The aim is to identify which of 13 crystals of space group I-42m has a volume per atom of 24.07 Å³, within 0.80 Å³. The volume per atom is calculated for one candidate at a time with PBE in the unnamed plane-wave code. For guidance, the mean atomic mass of every candidate, known in advance, is tabulated below.

```
candidate   mean atomic mass (u)
Cu2ZnSnSe4                 78.38
Rb2Tl4HgSn                163.47
Ga4Sb3As                   89.89
CdHg3Se4                  128.76
GaIn3As4                   89.23
Cd3HgS4                    83.26
Cd3HgTe4                  131.03
In4SbAs3                  100.73
Zr2PdSi4Ge                 59.23
Zn3BeTe4                   89.44
PbO2                       79.73
Cd3HgSe4                  106.71
AlIn3As4                   83.89
```

Earlier results for crystals of space group I-42m show that those with a higher mean atomic mass mostly have a larger volume per atom. This is used to guide the choice of candidates.

1. Starting with CdHg3Se4, a value of 30.43 Å³ was obtained.
2. As the last result is too high, In4SbAs3, with a lower mean atomic mass (100.73 u), was calculated next and gave 31.22 Å³.
3. Against the expected trend, In4SbAs3 moved the value further from the target. Factors other than the mean atomic mass therefore play a part, and the search goes on. To bring the value down, the search moved to a lower mean atomic mass: Cu2ZnSnSe4, with 78.38 u, gave 23.92 Å³.

The value falls within the tolerance, so the search was stopped at this crystal.